# Looking through crystals that contain sodium for the right formation energy

The task here is to pick out, from 12 crystals that contain sodium, one with a formation energy of −0.4712 eV/atom to within 0.1000 eV/atom. The formation energy is calculated one crystal after another, using r2SCAN in the unnamed code.

Earlier calculations give the mean nearest-neighbour distance of every candidate, listed below.

| candidate | structure | mean nearest-neighbour distance (Å) |
|---|---|---|
| Cs2NaMoF6 | Fm-3m | 2.3081 |
| Na2H6SeSO10 | P1 | 1.3433 |
| NaBiS2 | R-3m | 2.8595 |
| Na6BiSb | P-6m2 | 3.1303 |
| Na9Sn4 | Cmcm | 3.1200 |
| Na2La2Sn3O10 | I4/mmm | 2.0862 |
| BaNaTiBiO6 | F-43m | 2.1542 |
| Na2Nb2S3O3 | R3 | 2.1613 |
| Na3NbSe4 | I-43m | 2.6553 |
| Na2Hg | I4/mcm | 3.1650 |
| NaScBi2As2 | Pmm2 | 2.8620 |
| NaLaTa2O7 | I-4m2 | 2.0337 |

Past results on crystals that contain sodium point one way. A larger mean nearest-neighbour distance usually comes with a higher formation energy, and that helps decide what to try.

The first run is for Na3NbSe4: −1.1519 eV/atom.

The result is below the target, so the next candidate should have a larger mean nearest-neighbour distance. Na6BiSb has 3.1303 Å and comes out at −0.5378 eV/atom.

This crystal fits the target of −0.4712 eV/atom. The search ends here.